The task is to find a crystal with a density of 5.3 g/cm³, within 0.1 g/cm³, among 11 crystals of space group I-42d that contain arsenic. The density of each candidate is computed separately with PBEsol in the unnamed code. Known values of the mean atomic mass for the candidates are as follows.

```
candidate  mean atomic mass (u)
BeGeAs2                    57.9
ZnSnAs2                    83.5
AlInAs2                    72.9
Ga2AsP                     61.3
CaSiAs2                    54.5
CdSnAs2                    95.2
CdGeAs2                    83.7
GeSnAs2                    85.3
ZnSiAs2                    60.8
GePbAs2                   107.4
In2BiAs                   128.4
```

The choice is guided by a trend seen in earlier results for crystals of space group I-42d that contain arsenic: a higher mean atomic mass mostly comes with a higher density.

1. The first run concerns CdGeAs2 and gives 5.6 g/cm³.
2. The value exceeds the target, so the choice moves to a lower mean atomic mass. AlInAs2 (72.9 u) gives 4.8 g/cm³.
3. A straight line through the last two results puts the target at a mean atomic mass of about 79.7 u. Of the remaining candidates, ZnSnAs2 comes nearest (83.5 u). It gives 5.5 g/cm³.

After three runs, the interval for mean atomic mass has narrowed to 72.9 u to 83.5 u. This follows from the results and from the rule used to choose each candidate. Since no untried candidate lies in the interval, no further run is made. The closest value found was 5.5 g/cm³, obtained for ZnSnAs2.